Solution: choosing the share of Se replaced by S that gives GaAgHg2Se4 (I-42m) its wanted lattice parameter a

The task is to find the share of Se replaced by S at which GaAgHg2Se4 (I-42m) has a lattice parameter a of 6.161 Å, within 0.010 Å. The runs use PET-OMat-S in UPET. Results can be obtained for 0, 25, 50, 75 and 100 %, and for no other settings.

Run one is made at 100 % and gives 5.880 Å.

Result of the first run: too low, at an extreme setting. That leaves the settings on one side only. Next: 75 %, which gives 5.949 Å.

The last step went the right way but not far enough, so the next run is at 50 %, further on. It gives 6.016 Å.

Since the last step helped but fell short, 25 % comes next. It gives 6.086 Å.

Further in the same direction, at 0 %, the result is 6.156 Å.

That result is close enough to the target of 6.161 Å, and the search stops after five runs.

Each run mentioned above appears in the following table, in the order it was made.

```
share replaced (%)  a (Å)
100                 5.880
75                  5.949
50                  6.016
25                  6.086
0                   6.156
```